## Search over biaxial strain in the (0001) plane for a wanted mean nearest-neighbour distance of AlGaIn2O6 (P-6m2)

What biaxial strain in the (0001) plane brings the mean nearest-neighbour distance of AlGaIn2O6 (P-6m2) to 1.982 Å, within 0.001 Å? This was settled by calculations with MACE-MPA-0, using MACE. Only -2.25, -1.5, -0.75 and 0 % are available as settings for these runs.

A value of 1.973 Å was obtained from the first run, at -2.25 %. The run so far gave a value that is too low, and stretching a crystal usually moves its atoms apart. This points towards -1.5 %, which was run next and gave 1.977 Å. The last two runs, joined by a straight line, reach the target at about -0.56 %. The run at -0.75 %, the nearest available setting, gave 1.980 Å. A straight line through the last two runs reaches the target at about -0.25 %. The nearest available setting, 0 %, was run next and gave 1.982 Å. This agrees with the target of 1.982 Å within the tolerance. In total, four runs were made.